At what biaxial strain in the (0001) plane does the volume per atom of YAlInN3 (P3m1) come to 11.386 Å³, within 0.030 Å³? This is settled by calculations with VASP using PBEsol. It should be kept in mind that the available settings are limited to -3, -2, -1 and 0 %.

The opening run is made at 0 % and returns 11.736 Å³.

The result so far was too high, and since stretching a crystal usually gives it more volume, the next run used -2 %, which gave 11.388 Å³. Since this meets the target of 11.386 Å³ within the tolerance, the search ended here, having required two runs in all.